**Fe2NiB3 (Cmcm): the biaxial strain in the (001) plane that gives the wanted net spin moment per atom**

At which biaxial strain in the (001) plane does the net spin moment per atom of Fe2NiB3 (Cmcm) come to 0.152 μB, within 0.006 μB? This is determined with PBE in VASP 6.6.1. Calculations are available for -4.5, -3, -1.5 and 0 % only.

A first run at 0 % gives 0.234 μB.

The first run was made at the extreme setting and gave a value that is too high, so only settings on one side remain. The next run, at -1.5 %, gives 0.195 μB.

From the last two runs, a straight line suggests about -3.2 %. The closest setting available is -3 %, which yields 0.156 μB.

The target of 0.152 μB is met within the tolerance, and the search is stopped.

For reference, the runs are collected below in chronological order.

```
strain (%)  net moment per atom (μB)
0                              0.234
-1.5                           0.195
-3                             0.156
```